## Biaxial strain in the (001) plane and the density of TiCo (CsCl type)

At which biaxial strain in the (001) plane does the density of TiCo (CsCl type) come to 7.042 g/cm³, within 0.007 g/cm³? The question is addressed by calculations with PBEsol, carried out in VASP 6.6.1. Because the runs were restricted to -1.5, -0.75, 0, +0.75 and +1.5 %, intermediate settings are not considered here.

For the first run, at 0 %, the value obtained is 7.002 g/cm³. As the result is too low and stretching a crystal usually lowers its density, the search moves to −1.5 %. That run gives 7.057 g/cm³. A straight line through the last two runs reaches the target at about −1.09 %. The nearest available setting is −0.75 %, which gives 7.038 g/cm³. Since the target of 7.042 g/cm³ is met within the tolerance, the search stops here.

The runs described above are listed below in the order in which they were carried out.

```
strain (%)  density (g/cm³)
0                     7.002
−1.5                  7.057
−0.75                 7.038
```